Biaxial strain in the (001) plane and the density of Si2GeO6 (C222)

Target: a density of 2.81 g/cm³ (within 0.01 g/cm³) for Si2GeO6 (C222). The biaxial strain in the (001) plane is varied and each setting is calculated with PET-OMAD-S in UPET. The answer is limited to the computed settings, which are -2, -1, 0, +1 and +2 %.

A first calculation at 0 % yields 2.83 g/cm³.

The value so far is too high. Since stretching a crystal usually lowers its density, the next run uses +1 %, which gives 2.81 g/cm³. This value is close enough to 2.81 g/cm³, so no further runs are needed. Total: two runs.